Step by step: setting the volume per atom of MoSe2 (R3m) with the biaxial strain in the (0001) plane

At which biaxial strain in the (0001) plane does the volume per atom of MoSe2 (R3m) reach 19.51 Å³? We allow a tolerance of 0.04 Å³ and find the answer with PBE+D3(BJ) calculations in the unnamed code. It helps to know from the start that runs are possible only at -1.5, -0.75, 0, +0.75 and +1.5 % and at no setting in between.

To start, we run the calculation at 0 %. It gives 19.69 Å³. Let us use what we know from physics. The current value is too high, and stretching a crystal usually gives it more volume. That points us toward -0.75 %, and the calculation gives 19.49 Å³. This is close enough to the target of 19.51 Å³, so the search ends after two runs. Interpolating between our results, we find that the value would be exactly 19.51 Å³ at about -0.675 %.